At what pressure does the minimum direct gap of Ca3HfTiO7 (I4mm) reach 2.84 eV, within 0.01 eV? Calculations with LAK in VASP 6.6.1 were used to find out. The geometries used here come from an earlier relaxation with r2SCAN, not with the method that produced the tabulated values. Bear in mind that we can only look at 0, 4, 8, 12 and 16 GPa, since those are the settings for which runs can be done here.

At 0 GPa, the starting point, the result is 2.71 eV.

The first run sat at one end of the available settings and its value came out too low. That leaves only the settings on one side, so the next run uses 8 GPa, which gives 2.84 eV.

That meets the target within the tolerance, which ends the search after two runs.